**Selecting from crystals of three elements by maximum zone-centre phonon frequency without LO shift**

The aim was to find, among 12 crystals of three elements, a crystal with a maximum zone-centre phonon frequency without LO shift of 162.9 cm⁻¹ within 20.0 cm⁻¹. Calculations used SevenNet-0 in SevenNet, one candidate after another.

The table gives the mean atomic mass, known beforehand for all candidates.

```
candidate  structure  mean atomic mass (u)
In3TlN4         P3m1                    76
AlIn2As3          Cm                    80
Mg3HgO4         P2/m                    42
YAgF4           R-3m                    45
La2PN         P4/nmm                    81
ZrWC2          P-6m2                    75
AgSbF4          R-3m                    51
InNiAu          P3m1                   123
Sb4S5O5          P-1                    52
CdCo2Si       P4/mmm                    65
AlInSe3          R-3                    76
ZrNi2Sb     P6_3/mmc                    83
```

Among crystals of three elements, a higher mean atomic mass mostly goes with a lower maximum zone-centre phonon frequency without LO shift, according to earlier results. This trend guided the search.

The first calculation, for AgSbF4, gives 367.8 cm⁻¹. To lower the result, we chose ZrWC2, whose mean atomic mass is higher (75 u). This gives 615.9 cm⁻¹. The result for ZrWC2 moved away from the target, against the rule of thumb. The mean atomic mass is not all that counts. To lower the result, we chose InNiAu, whose mean atomic mass is higher (123 u). This gives 150.5 cm⁻¹. This is the crystal that was sought.